Which of the crystals of four elements has the wanted formation energy

Among 12 crystals of four elements, we look for a formation energy of -0.652 eV/atom, within 0.100 eV/atom. Calculations with PBE in CP2K 2026.2 test the candidates one after another. We already have the mean atomic mass for all candidates:

```
candidate	structure	mean atomic mass (u)
In3B2Sb4P	R3m	88.4
SrZrGaSb	Amm2	92.6
BaZrSeO2	P4/mmm	67.9
SrTiAl2O6	Imm2	28.5
Zn4Te2SeS	P4/mmm	78.5
Li8WSnO8	P-1	27.0
LuScMn2O6	P-3m1	42.6
CaRhSO2	P4/mmm	41.4
Ta3NbWMo3	Cmm2	138.4
Zn3Cd3Se2S4	P3m1	68.3
Ba2ZrTiO6	P4/mmm	51.0
CaZnIN	R3m	61.6
```

A rule from earlier results applies to crystals of four elements. Those with a higher mean atomic mass mostly have a higher formation energy. So the mean atomic mass guides the choice.

1. The search begins with Li8WSnO8. It gives -1.898 eV/atom.
2. This falls short. A higher mean atomic mass should help, so Ba2ZrTiO6 is tried. Its mean atomic mass is 51.0 u, its result -3.180 eV/atom.
3. This goes against the rule of thumb. Ba2ZrTiO6 moved the result away from the target. Other factors matter besides mean atomic mass. The search continues. Since the value lies below the target, Ta3NbWMo3 is chosen for its higher mean atomic mass of 138.4 u. It yields -0.087 eV/atom.
4. Above target, so the search turns to a lower mean atomic mass. In3B2Sb4P has 88.4 u and gives 0.286 eV/atom.
5. The result for In3B2Sb4P moved away from the target. The rule of thumb failed here. Mean atomic mass is not all that counts. The search goes on. Since the result is too high, the next candidate has a lower mean atomic mass. CaZnIN, with 61.6 u, gives -0.603 eV/atom.

That is close enough to -0.652 eV/atom. The search ends after five runs.